We search 12 crystals that contain boron for a volume per atom of 9.373 Å³ within 0.400 Å³, calculating each candidate separately with PET-OMat-S in UPET. Each candidate comes with a known mean atomic mass, listed below.

| candidate | structure | mean atomic mass (u) |
|---|---|---|
| TlBS3 | P2_1/c | 62.3 |
| Al2Ga2B3As7 | I-4m2 | 53.6 |
| In2B5Sb5P2 | Cm | 68.2 |
| ZrWB4 | P-6m2 | 53.1 |
| Nb2CrB2 | P4/mbm | 51.9 |
| Fe3PtB4 | Imm2 | 50.7 |
| W3MoB8 | P3m1 | 61.2 |
| GaBAs2 | P-4m2 | 57.6 |
| CrBO3 | R-3c | 22.2 |
| B4PN3 | P-43m | 14.5 |
| Nb4BPTe2 | P-3m1 | 83.6 |
| Zr6SiSnB | P-6 | 78.3 |

Among crystals that contain boron, a higher mean atomic mass mostly goes with a larger volume per atom, according to earlier results. The search uses this to pick candidates.

The first candidate is TlBS3, with a volume per atom of 23.180 Å³.

That is too high, so the next candidate has a lower mean atomic mass: B4PN3, at 14.5 u. It gives 7.379 Å³.

A straight line through the last two results puts the target at a mean atomic mass of about 20.5 u. Among the remaining candidates, CrBO3 comes nearest (22.2 u), and it gives 9.057 Å³.

This is the crystal the search looks for, so the search stops.